Finding a given effective hole mass among crystals that contain carbon

Which of 10 crystals that contain carbon has an effective hole mass of 2.79 mₑ, within 0.09 mₑ? The effective hole mass is calculated with PBEsol in Quantum ESPRESSO, one candidate at a time. For each candidate, the minimum direct gap is known from earlier calculations. The table shows these values.

| candidate | structure | minimum direct gap (eV) |
|---|---|---|
| SrAl2C2 | P-3m1 | 1.31 |
| KLaC2O6 | Cm | 4.26 |
| GeSiC2 | P-4m2 | 1.75 |
| SiCO4 | C222_1 | 6.47 |
| Si3CO8 | Cmmm | 2.14 |
| Cs2PdC2 | P-3m1 | 1.73 |
| HfSiCO6 | P1 | 4.74 |
| CaMgC2N4 | C2/m | 4.20 |
| AlC2N | P222_1 | 0.50 |
| HgSe2C2 | Pc | 2.02 |

Earlier work on crystals that contain carbon links minimum direct gap to effective hole mass. A larger minimum direct gap mostly comes with a larger effective hole mass. The choice of candidates follows this.

First comes HgSe2C2. The calculated effective hole mass is 0.99 mₑ.

Too low. Next comes HfSiCO6, whose minimum direct gap is larger at 4.74 eV. Its result is 2.78 mₑ.

This crystal meets the target. No further candidates are needed.